**Candidates for a given mean nearest-neighbour distance among crystals that contain aluminium**

The question addressed is which of 10 crystals that contain aluminium has a mean nearest-neighbour distance of 2.3696 Å, within 0.0300 Å. The mean nearest-neighbour distance is calculated one candidate at a time with LDA in VASP 6.6.1.

Each candidate is listed below with its mean atomic mass, which was known beforehand.

| candidate | structure | mean atomic mass (u) |
|---|---|---|
| TaNbAl6 | C2/m | 54.47 |
| Ti2TaAl3 | P4/mmm | 59.60 |
| AlIn5Sb5P | Cm | 103.40 |
| AlCu6Ir | R-3m | 75.06 |
| Al4Ni8Bi3Sb | Cm | 82.89 |
| AlGaBN3 | P3m1 | 24.92 |
| Al4AsP3 | R3m | 34.47 |
| Ga3AlN4 | Pm | 36.52 |
| NbAlCo2 | P4/mmm | 59.44 |
| Al3Ag5 | C2 | 77.54 |

Earlier results for crystals that contain aluminium show that those with a higher mean atomic mass mostly have a larger mean nearest-neighbour distance. This trend is used to guide the choice of candidates.

A first calculation was made for AlCu6Ir, giving 2.4501 Å.

The last result lies above the target, which points to a crystal with a lower mean atomic mass. Ti2TaAl3, at 59.60 u, produces 2.7680 Å.

Contrary to the rule of thumb, Ti2TaAl3 gave a value further from the target, which shows that the mean atomic mass does not decide the matter alone. The search was then continued. Since the result was too high, Al4AsP3 was chosen next for its lower mean atomic mass of 34.47 u. A value of 2.3655 Å was obtained.

The target of 2.3696 Å is met by this crystal, so the search is ended here.